The search concerns 13 crystals of space group P3m1, of which one with a minimum direct gap of 1.000 eV (within 0.100 eV) is wanted. Each minimum direct gap is calculated separately with HSE06 in the unnamed code.

Known values of the mean atomic mass are given for all candidates in the following table.

```
candidate    mean atomic mass (u)
Mg2CdHgTe4                    109
MgHgS2                         72
AlAgS2                         50
MgHfN2                         58
GaB2SbAs2                      60
HfCdN2                         80
Al2Ga4Sb3P3                    66
HgCdTe2                       142
MgHgTe2                       120
MgCdS2                         50
MgZnS2                         38
ZrCdN2                         58
AgGaS2                         60
```

The choice is guided by earlier results for crystals of space group P3m1, in which those with a higher mean atomic mass mostly have a smaller minimum direct gap.

For ZrCdN2, taken first, the minimum direct gap is found to be 2.405 eV. The value lies above the target. The next candidate, Mg2CdHgTe4, has a higher mean atomic mass (109 u) and yields 1.319 eV. From a linear estimate through the last two results, the target corresponds to a mean atomic mass of about 124 u. The closest remaining candidate is MgHgTe2, with 120 u, which yields 1.001 eV. The target of 1.000 eV is met by MgHgTe2, with 1.001 eV, after three runs.